# Screening minimum direct gaps of crystals that contain aluminium

Using r2SCAN in GPAW, candidates from 15 crystals that contain aluminium are calculated one after the other until one has a minimum direct gap within 0.1 eV of 1.3 eV. Previous calculations give these volumes per atom for the candidates.

```json
[
  {"candidate": "AlGaIn8As10", "structure": "Cm", "volume per atom (Å³)": 27.15},
  {"candidate": "Al3GaRu2", "structure": "C2", "volume per atom (Å³)": 13.84},
  {"candidate": "Al3BAs2P2", "structure": "Pmm2", "volume per atom (Å³)": 19.36},
  {"candidate": "AlBiO3", "structure": "R3m", "volume per atom (Å³)": 11.32},
  {"candidate": "ZnAlSbSe", "structure": "R3m", "volume per atom (Å³)": 26.14},
  {"candidate": "Al2HgS4", "structure": "I-4", "volume per atom (Å³)": 22.87},
  {"candidate": "InAlN2", "structure": "P-4m2", "volume per atom (Å³)": 12.81},
  {"candidate": "LiAlGe", "structure": "half-Heusler", "volume per atom (Å³)": 17.88},
  {"candidate": "AlInBAs3", "structure": "Cm", "volume per atom (Å³)": 21.05},
  {"candidate": "Al2GaSb2As", "structure": "I-4m2", "volume per atom (Å³)": 26.92},
  {"candidate": "YAlN2", "structure": "P-6m2", "volume per atom (Å³)": 13.93},
  {"candidate": "AlGa2SbAs2", "structure": "Imm2", "volume per atom (Å³)": 24.87},
  {"candidate": "AlGaSbP", "structure": "P3m1", "volume per atom (Å³)": 24.46},
  {"candidate": "ScAlO3", "structure": "cubic perovskite", "volume per atom (Å³)": 9.47},
  {"candidate": "LiAlO2", "structure": "R3m", "volume per atom (Å³)": 8.88}
]
```

Previous data on crystals that contain aluminium link a larger volume per atom to a smaller minimum direct gap in most cases, and that steers which candidate comes next.

YAlN2 is calculated first and gives 0.9 eV. Too low. Next is InAlN2, which has a smaller volume per atom (12.81 Å³), giving 1.6 eV. The linear estimate from the last two results is a volume per atom of about 13.29 Å³. Of the crystals left, Al3GaRu2, at 13.84 Å³, is nearest, and it gives 1.2 eV. That matches the target within tolerance, and the search ends with this crystal.